At which share of Ge replaced by Sn does the band gap of Si3Ge3N8 (Cc) reach 1.9 eV, within 0.1 eV? Calculations with r2SCAN in the unnamed code answer this. Only the settings 0, 33.3, 66.7, 83.3 and 100 % are available for calculation.

The first run, at 66.7 %, gives 2.5 eV. This exceeds the target. A second setting, 0 %, tells us more: it gives 3.9 eV. Drawing a straight line through the two latest points puts the target near 95 %. At 100 %, the nearest setting we can use, the value is 1.9 eV. With 1.9 eV at 100 %, the search reaches its goal of 1.9 eV after three runs.